Calculations with SevenNet-l3i5 in SevenNet 0.13.0 were performed for one candidate at a time, to identify which of 13 crystals that contain arsenic has a shear modulus of 35.4 GPa within 1.0 GPa.

Values of the volume per atom from earlier calculations are collected below for all candidates.

| candidate | volume per atom (Å³) |
|---|---|
| Mg4AsI5 (P-62m) | 35.903 |
| Ga4In4SbAs6P (Pm) | 27.085 |
| FeAsO3 (R3m) | 13.496 |
| Al2Ga3As4P (R3m) | 23.055 |
| Al2AsP (F-43m) | 22.020 |
| GaIn5Sb2As3P (Cm) | 30.146 |
| Y2AsPO8 (I-4m2) | 13.012 |
| TaWMo2As2P2 (Pm) | 15.896 |
| Al3BAs2P2 (Pmm2) | 19.307 |
| Ga2InAsP2 (Cm) | 23.550 |
| GaIn5Sb4AsP (Cm) | 32.393 |
| ZnSnAs2 (P-4m2) | 26.443 |
| CdSnAs2 (P-4m2) | 29.571 |

Earlier results for crystals that contain arsenic show that those with a larger volume per atom mostly have a lower shear modulus. This trend guided the choice of candidates. Starting with TaWMo2As2P2, the shear modulus comes out as 68.0 GPa. Too high. Moving to a larger volume per atom, the next candidate is CdSnAs2 (29.571 Å³), which yields 16.4 GPa. Linear estimate: a volume per atom of about 24.536 Å³. Nearest remaining candidate: Ga2InAsP2, with 23.550 Å³. Result: 35.4 GPa. With this result within the tolerance, the search is complete. It required three runs.